Calculations with PBE in ABINIT 10.8.3 were run to find the shear strain between [010] and [001] that brought the Fermi velocity of NbMo (Cmmm) to 7.40 ×10⁵ m/s within 0.01 ×10⁵ m/s. Runs were possible only at 0, +1.8, +3.6 and +5.4 %.

At 0 %, the initial run yielded 7.46 ×10⁵ m/s. Since the first run was already at the limit of the range and gave too high a value, the remaining settings all lay in one direction. +1.8 % was selected next. Result: 7.43 ×10⁵ m/s. The last two runs, joined by a straight line, indicated about +3.6 %. At +3.6 %, the closest available, the result was 7.36 ×10⁵ m/s. Between the neighbouring settings +1.8 % and +3.6 % the result crossed 7.40 ×10⁵ m/s, but no available setting came within the tolerance. The best result was 7.43 ×10⁵ m/s, from +1.8 %. A linear estimate placed the crossing near +2.6 %.